### Strain along [001] under uniaxial stress as a control parameter for the uniaxial stress of ZnCd5SeS5 (P2)

At which strain along [001] under uniaxial stress does the uniaxial stress of ZnCd5SeS5 (P2) reach -0.5 GPa, within 0.1 GPa? This section answers the question with r2SCAN calculations in VASP. Calculations are available only at -3, -1.5, +1.5 and +3 %.

A first calculation at -3 % yields -0.9 GPa. So far the value is too low. It is known that more stretching needs more tensile stress. The next run accordingly used +1.5 % and obtained 0.5 GPa.

A straight line through the previous two results crosses the target at about -1.7 %. Taking the nearest available setting, -1.5 %, yields -0.5 GPa. This satisfies the tolerance around the target -0.5 GPa, and the search concludes after three runs.